## The volume per atom of TiO2 (Pbca) as a function of the strain along [001] under uniaxial stress

At which strain along [001] under uniaxial stress does the volume per atom of TiO2 (Pbca) reach 10.516 Å³, within 0.006 Å³? We answer this with a series of Buckingham calculations in LAMMPS. Runs were possible at -3, -2, -1 and 0 % and at no other settings, which limits the question to these points.

Starting at -2 %, the calculation returns 10.504 Å³. The value so far was too low. Because stretching a crystal usually gives it more volume, the next run used 0 %, which gave 10.566 Å³.

Because the target lies between the results for -2 % and 0 %, we place the next run at -1 %, which gives 10.535 Å³. The target of 10.516 Å³ falls between the results for -2 % and -1 %, and since no setting lies between these two, the search stops here without success. Of the pair, -2 % comes closest, at 10.504 Å³. A linear estimate between the two gives about -1.6 %.